Search among crystals of three elements for a target effective electron mass

Among 12 crystals of three elements, a crystal with an effective electron mass of 0.077 mₑ, within 0.010 mₑ, is sought. Calculations with PW91 in PySCF are carried out for one candidate after another. All calculations were performed on structures previously relaxed with PBEsol.

Values of the band gap from earlier calculations are given below for all candidates.

| candidate | band gap (eV) |
|---|---|
| Si5SnC6 (P3m1) | 0.891 |
| SrTiO3 (cubic perovskite) | 1.825 |
| Al3SbAs2 (P3m1) | 0.740 |
| YGaP2 (P3m1) | 0.749 |
| Zn3CdS4 (P3m1) | 1.614 |
| Zn2SeS (P3m1) | 1.450 |
| Si3PbC4 (P3m1) | 0.498 |
| Al2SbAs (P3m1) | 0.341 |
| HfGeO4 (Cmmm) | 1.599 |
| ZnCdTe2 (P3m1) | 0.759 |
| SiSnC2 (P3m1) | 0.904 |
| ZnCdSe2 (P3m1) | 0.731 |

In the earlier results for crystals of three elements, the effective electron mass was mostly larger for crystals whose band gap is larger. This trend guided the order in which candidates were examined. For the first candidate, YGaP2, a value of 0.111 mₑ is found. With the result too high, ZnCdSe2 is taken next, as its band gap of 0.731 eV is smaller. It gives 0.077 mₑ. The target 0.077 mₑ is thereby met, so this crystal was taken as the one looked for.